Among 8 crystals of space group R32 that contain ruthenium, the search looks for a density of states near the Fermi level of 0.88 states/eV per atom, within 0.01 states/eV per atom. Each candidate is calculated in turn with PBEsol in VASP. The mean nearest-neighbour distance of each candidate, known from earlier calculations:

| candidate | mean nearest-neighbour distance (Å) |
|---|---|
| LaRu2BiO6 | 2.09 |
| BaAl2RuO6 | 1.94 |
| CaZrRu2O6 | 2.03 |
| RhRu5 | 2.63 |
| PtRu2 | 2.68 |
| PtRu5 | 2.65 |
| LaRu2SbO6 | 2.08 |
| IrRu5 | 2.64 |

Earlier results show a pattern for crystals of space group R32 that contain ruthenium. Those with a larger mean nearest-neighbour distance mostly also have a higher density of states near the Fermi level, which guides the next pick.

For LaRu2SbO6, the first candidate, the result is 0.57 states/eV per atom. That is too low, so a crystal with a larger mean nearest-neighbour distance is next: RhRu5, at 2.63 Å. It gives 0.88 states/eV per atom. With this result the search is complete: this crystal meets 0.88 states/eV per atom.